The search described here concerns the thickness of a film with (010) faces at which the mean nearest-neighbour distance of Ta2WCN2 (Amm2) attains 2.151 Å, allowing a deviation of 0.003 Å. It relies on calculations with MACE-MPA-0, run in MACE 0.3.16. Only the settings 4.4, 8.8, 13.2 and 17.5 Å are accessible to calculation.

The search begins at 17.5 Å, where the result is 2.162 Å.

The search began at the edge of the range of settings, where the computed value proved too high. All remaining candidates lie on a single side, and among them 13.2 Å is examined next, with a result of 2.150 Å. With this result the target of 2.151 Å is met within the tolerance, and the search is complete.